Selecting from single layers by electron affinity

Using r2SCAN in the unnamed code, candidates from 10 single layers are calculated one after another until one has an electron affinity of 4.59 eV, within 0.04 eV. For each candidate, the band gap from earlier calculations is as follows.

```
candidate,band gap (eV)
BAs,1.0
HfTeS,0.3
TiCl3,0.6
Ga2Sb4Te9,0.5
MgZnBr4,4.1
BP,1.1
HfTiS4,0.7
BSb,0.4
Sc6Te4Se4S,0.8
HfTiGe2Te8,0.8
```

Earlier results show a pattern for single layers. Those with a larger band gap mostly have a smaller electron affinity, which guides the next pick.

For Ga2Sb4Te9, the first candidate, the result is 4.49 eV.

To bring the value up, HfTeS follows, whose band gap of 0.3 eV is smaller. Result: 4.58 eV.

The match to 4.59 eV identifies this crystal as the one sought. Two runs were made in all.